At which pressure does the density of Ga5AsP4 (R3m) reach 4.510 g/cm³, within 0.005 g/cm³? Calculations with PBEsol in ABINIT answer this. The available settings are limited to 0, 0.5, 1 and 2 GPa.

At 0 GPa the result is 4.404 g/cm³. The value so far is too low. Since pressure raises the density, the next run uses 1 GPa, which gives 4.456 g/cm³. A linear estimate through the last two results gives about 2.04 GPa. Nearest available is 2 GPa: 4.507 g/cm³. This meets the target within the tolerance. The search ends after three runs.

The table below gives every run in order of execution.

| pressure (GPa) | density (g/cm³) |
|---|---|
| 0 | 4.404 |
| 1 | 4.456 |
| 2 | 4.507 |